We look for a crystal with a volume per atom of 22.42 Å³, within 0.70 Å³, among 12 crystals of space group R3m, calculating one candidate after another with WC in Quantum ESPRESSO. For every candidate, the mean atomic mass is known in advance:

\begin{tabular}{lr}
\hline
candidate & mean atomic mass (u) \\
\hline
LaAgNCl & 74.06 \\
B2AsN & 27.64 \\
NaAgIBr & 84.42 \\
MgSnN2 & 42.76 \\
B2PN & 16.65 \\
AgAsO3 & 46.16 \\
BaSrNCl & 68.60 \\
KNbO3 & 36.00 \\
AgNO3 & 33.97 \\
B2SbN & 39.35 \\
CoPdSO & 53.35 \\
AlInSbAs & 84.62 \\
\hline
\end{tabular}

Looking at earlier results for crystals of space group R3m, a higher mean atomic mass generally comes with a larger volume per atom. This trend, limited to crystals of space group R3m, shapes the search.

For LaAgNCl, the first crystal calculated, the volume per atom is 19.80 Å³. The last result is too low. Going to a higher mean atomic mass means AlInSbAs, with 84.62 u, and its result is 28.55 Å³. Joining the last two results with a straight line gives a mean atomic mass of about 77.22 u for the target, and among the remaining crystals NaAgIBr (84.42 u) lies nearest. Its result is 27.29 Å³. So the search stops short. Taken together with the rule that has guided it, the results so far place the wanted mean atomic mass between 74.06 u and 84.42 u, and not one of the candidates left to try lies there. Of everything calculated, LaAgNCl came nearest, with 19.80 Å³.